## Strain along [0001] under uniaxial stress needed for a given volume per atom in Si3Ge (P3m1)

Target: a volume per atom of 20.512 Å³ ± 0.020 Å³ for Si3Ge (P3m1). Setting varied: strain along [0001] under uniaxial stress. Method: PBEsol, run in VASP. Only the settings -1.6, -0.8, 0, +0.8 and +1.6 % are available for runs.

At 0 % the first run gives 20.729 Å³. The result so far is too high. As stretching a crystal usually gives it more volume, the search moves to -1.6 %, which yields 20.500 Å³. That is within the tolerance. The search stops here, after two runs. Interpolating between the runs gives about -1.516 % for exactly 20.512 Å³.